# A screen of crystals of four elements for a target mean nearest-neighbour distance

The search covers 13 crystals of four elements. Its aim is a mean nearest-neighbour distance of 2.4680 Å, within 0.0300 Å. Each step is one calculation with PW91 in GPAW 26.7.0.

The following table lists each candidate with its mean atomic mass.

```
candidate	structure	mean atomic mass (u)
AlGaIn2S6	P-6m2	51.87
HfTiGe2O6	Amm2	46.76
GaAuAsP	P3m1	93.15
Al4Sb2AsP	Pm	57.17
Al2GaSb2As	I-4m2	73.69
AlBPN	P3m1	20.69
Cd3HgSeS3	P3m1	89.12
Cd4TeSeS2	P3m1	90.04
HfTiPb2O6	Amm2	73.68
AuPdSnSb	P3m1	135.97
FeNiAuPt	Pmmm	126.65
ZrSiGeC	R3m	50.99
Zr3TaAl2C2	P3m1	66.58
```

Earlier results for crystals of four elements show a trend. Those with a higher mean atomic mass mostly have a larger mean nearest-neighbour distance. This guides the choice of candidate.

The first candidate is ZrSiGeC. Its mean nearest-neighbour distance comes out as 2.1019 Å.

This is below the target. The next candidate should have a higher mean atomic mass. The choice is Cd3HgSeS3 (89.12 u), which gives 2.5848 Å.

The linear estimate from the last two results is a mean atomic mass of roughly 79.90 u. Al2GaSb2As, with 73.69 u, is the closest of those left, and its result is 2.5985 Å.

The result for Al2GaSb2As moved away from the target. This runs against the rule of thumb. So the mean atomic mass is not all that counts. The search goes on. Since the result was too high, the next candidate was chosen with a lower mean atomic mass. This was Al4Sb2AsP (57.17 u), which gave 2.4878 Å.

This crystal is the one that was looked for.